**Dependence of the volume per atom of Ga2FeTe4 (P-42m) on biaxial strain in the (001) plane**

Calculations with PBEsol, performed in the unnamed plane-wave code, were used to establish at which biaxial strain in the (001) plane the volume per atom of Ga2FeTe4 (P-42m) came to 29.4 Å³ within a tolerance of 0.1 Å³. No settings other than 0, +1, +2 and +3 % could be used for the runs.

The initial setting was 0 %, for which 29.1 Å³ was obtained.

The current value was too low, and because stretching a crystal usually gives it more volume, the search turned to the side this implied. At +2 % the result was 29.7 Å³.

From a linear estimate based on the last two runs, the target was expected at about +1.0 %. The next run, at +1 %, gave 29.4 Å³.

The value was within the tolerance, so the search concluded after three runs.